This search looks among 10 crystals of space group Pmmm for one whose Fermi velocity equals 1.93 ×10⁵ m/s, within 0.10 ×10⁵ m/s. Candidates are calculated one after the other with PBE in Quantum ESPRESSO. The table below lists the volume per atom of each candidate, taken from earlier calculations.

```
candidate  volume per atom (Å³)
Ni2AuIr                   13.62
Ni3Cu                     11.10
TiNbSi2                   15.28
ZrTiSiGe                  17.22
ZrTaSi2                   16.96
TiTaSi2                   15.25
CoNiMo2                   13.02
MnNi2Pt                   12.87
ZrWSi2                    16.22
TiVSi2                    13.80
```

Earlier results for crystals of space group Pmmm show that those with a larger volume per atom mostly have a higher Fermi velocity. The next candidate is chosen with this in mind.

1. Starting with TiTaSi2, the calculated Fermi velocity is 4.99 ×10⁵ m/s.
2. Since the value is too high, a candidate with a smaller volume per atom is chosen next. This is Ni3Cu, whose volume per atom is 11.10 Å³, and its result is 1.96 ×10⁵ m/s.

This crystal is the one that was looked for, so the search ends here.